A search among crystals of space group P-4m2 that contain selenium for a given formation energy

The goal was to identify which of 13 crystals of space group P-4m2 that contain selenium has a formation energy of -0.8658 eV/atom to within 0.0900 eV/atom. For this purpose, the formation energy was calculated with PET-MAD-S 1.6 in UPET 0.3.1, one candidate after another.

The candidates and their volume per atom, taken from earlier calculations, are summarised in the following table.

| candidate | volume per atom (Å³) |
|---|---|
| ZrSnSe4 | 25.745 |
| Mg4Te3Se | 31.748 |
| ZnSnSe2 | 29.287 |
| Ba2CdSe2F2 | 25.098 |
| ZnCdSe2 | 25.625 |
| Cd2SeS | 27.039 |
| Hg4Te3Se | 34.070 |
| Cd4TeSeS2 | 28.485 |
| Zn4Te3Se | 27.022 |
| Sr2CdSe2F2 | 22.389 |
| Cd4Te3Se | 33.578 |
| Cd2TeSe | 32.017 |
| CdPbSe2 | 34.076 |

Earlier results for crystals of space group P-4m2 that contain selenium link a larger volume per atom to a higher formation energy in most cases, and this tendency served as a guide in choosing among them.

For the first candidate, CdPbSe2, we obtain a formation energy of -0.5603 eV/atom. This is above the target, so we turned to a crystal with a smaller volume per atom, namely Cd2TeSe (32.017 Å³), which gives -0.6597 eV/atom. A straight line through the last two results puts the target at a volume per atom of about 27.748 Å³. Of those left, Cd2SeS comes nearest (27.039 Å³), and it gives -0.7912 eV/atom. This candidate is accordingly the crystal in question, which brought the search to an end.